The question is which strain along [0001] under uniaxial stress brings the Fermi velocity of AgPt (WC type) to 9.176 ×10⁵ m/s, within 0.009 ×10⁵ m/s. Runs with r2SCAN in VASP 6.6.1 are used to find it. The search is restricted to 0, +0.75, +1.5 and +2.25 %, since runs are possible at these settings alone.

The first run, at 0 %, gives 9.109 ×10⁵ m/s. The first run was made at an extreme setting. Its result was too low. This left only the settings on one side as candidates. The next choice was +1.5 %, which gave 9.230 ×10⁵ m/s.

The last two runs suggest, by a linear estimate, a setting of about +0.83 %. The closest available one is +0.75 %. It gives 9.172 ×10⁵ m/s. With 9.172 ×10⁵ m/s at +0.75 %, the target is reached. This took three runs.